**Setting the lattice parameter a of Pt (fcc) through the share of Pt replaced by Ag**

The aim here is to find the share of Pt replaced by Ag at which Pt (fcc) has a lattice parameter a of 3.9721 Å, within 0.0090 Å, using PBE calculations in VASP. Runs are possible at 0, 25, 75 and 100 % and at no other setting.

The search begins with a run at 25 %. The result is 3.9980 Å. Since the value is too high and one run gives no sense of direction, 75 % is tried next. The result is 4.0879 Å. The last two runs, joined by a straight line, point to about 11 %. Running at the nearest available setting, 0 %, gives 3.9678 Å. That is within the tolerance of the target value, and no further runs are needed.